Calculations with PBEsol+D3, run in SIESTA, were set up to find the biaxial strain in the (001) plane at which the strain normal to the plane of Sr2Sb2S3O2 (C2/m) reached −1.4 %, give or take 0.1 %. Only a fixed set of settings was available for the simulations: -2.4, -1.2, +1.2 and +2.4 %.

A first calculation at −2.4 % yielded 1.5 %. With the current value too high, the search drew on a basic fact: a crystal that is stretched in a plane usually gets thinner across it. Following it, the next run was made at −1.2 % and gave 0.7 %. Fitting a straight line to the last two runs gave an estimate of about +1.9 %. The closest available setting was +2.4 %, and it yielded −1.4 %. This matched −1.4 % closely enough, and the search was complete.